We seek the pressure at which Ti3WSi4 (Pmm2) has a lattice parameter b of 8.1031 Å, to within 0.0030 Å, and determine it with PET-OMat-S calculations in UPET 0.3.1. For this question the available settings are 0, 2, 4, 6 and 8 GPa, and the answer must be drawn from among them.

Starting at 0 GPa, we find 8.1432 Å. It helps here to recall that pressure usually shortens the lattice parameters. The value obtained so far is too high, so the next run uses 2 GPa, on the side this indicates, and yields 8.1287 Å.

By a linear estimate from the two latest runs the target lies at about 5.5 GPa, so the next run is made at 6 GPa, the nearest setting available. It gives 8.1012 Å. The target of 8.1031 Å is thus met within the tolerance, and the search ends.